Calculations with PET-OMAD-S, performed in UPET, are used to locate the biaxial strain in the (001) plane at which Ba3Ge2B6O16 (P-1) has an in-plane stress of 2.314 GPa, within 0.300 GPa. Calculations are available only at the following settings: -2, -1, +1 and +2 %.

At -1 %, the starting point, the calculation returns -1.721 GPa. It is well established that more stretching needs more tensile stress. As the current result was too low, the setting +2 % was the sensible next choice, and it returned 2.805 GPa.

As the target lies between the outcomes at -1 % and +2 %, the following calculation is placed at +1 %, and it returns 1.515 GPa. This search finds no suitable setting. The results for the neighbouring settings +1 % and +2 % enclose 2.314 GPa, though neither comes within the tolerance. The nearer result belongs to +2 %, at 2.805 GPa, and a linear interpolation between the pair meets the target at about +1.6 %.